At which biaxial strain in the (001) plane does the density of ZrTi3V2N6 (Pmm2) reach 6.19 g/cm³, within 0.01 g/cm³? We answer this with PBEsol calculations in VASP. The available settings are -1.6, -0.8, 0, +0.8 and +1.6 %. No other settings can be run.

We start at 0 %. The result is 6.14 g/cm³.
The last result is too low, and stretching a crystal usually lowers its density. The next setting is -1.6 %. It yields 6.26 g/cm³.
A straight line through the last two runs reaches the target at about -0.67 %. The nearest available setting is -0.8 %. It gives 6.20 g/cm³.
This lies within the tolerance. The search stops here, after three runs.